## Screening point defects in crystals that contain germanium for a chosen maximum gap near the Fermi level

Target: a maximum gap near the Fermi level of 1.34 eV (tolerance 0.06 eV) among 9 point defects in crystals that contain germanium. I run PBE in VASP 6.6.1 on one candidate after another. From earlier calculations I already have the distance to the site's neighbours of each candidate:

| candidate | crystal structure | defect | mean distance to neighbours (Å) |
|---|---|---|---|
| Si5GeC6 | P3m1 | B-doped, cell of 48 atoms | 1.971 |
| HfGeSn2O8 | Imm2 | 16.7% Bi | 2.216 |
| SiGeSnN4 | Pm | Al-doped, cell of 28 atoms | 1.839 |
| Ge2SnTeSe2 | P3m1 | In-doped, cell of 24 atoms | 2.938 |
| ZnGeO3 | R-3 | 12.5% Ga | 2.013 |
| Ge3N4 | Fd-3m | 6.25% C | 2.005 |
| Si2GeN4 | Pm | 25% Sb | 2.084 |
| GeSnTeS | R3m | 14.3% P | 2.793 |
| CdCu2GeS4 | Pmn2_1 | P-doped, cell of 32 atoms | 2.323 |

Among point defects in crystals that contain germanium, a larger distance to the site's neighbours has mostly gone with a smaller maximum gap near the Fermi level in earlier results, so I let the distance to the site's neighbours guide my choice.

Run 1 is HfGeSn2O8 with 16.7% Bi, giving 0.47 eV. Too low. I switch to a smaller distance to the site's neighbours, choosing Al-doped SiGeSnN4 at 1.839 Å: 1.90 eV. The linear estimate from the last two results is a distance to the site's neighbours of roughly 1.987 Å. The closest remaining candidate is B-doped Si5GeC6, at 1.971 Å. Result: 1.30 eV. This is the crystal I was looking for, and the search ends after three runs.